The aim is to determine the biaxial strain in the (001) plane for which HgZnTe2 (P-4m2) attains a volume per atom of 31.24 Å³, within a tolerance of 0.02 Å³. The calculations are carried out in the unnamed plane-wave code with PBEsol. Calculations are available only at the following settings: 0, +0.5, +1 and +1.5 %.

A first calculation at 0 % returns 31.03 Å³. So far the result is too low. It is known that stretching a crystal usually gives it more volume. The search therefore moves to +1 %, which yields 31.25 Å³. With this result inside the tolerance, the search is complete after two runs. An interpolation between the calculated points places the exact value of 31.24 Å³ at roughly +0.955 %.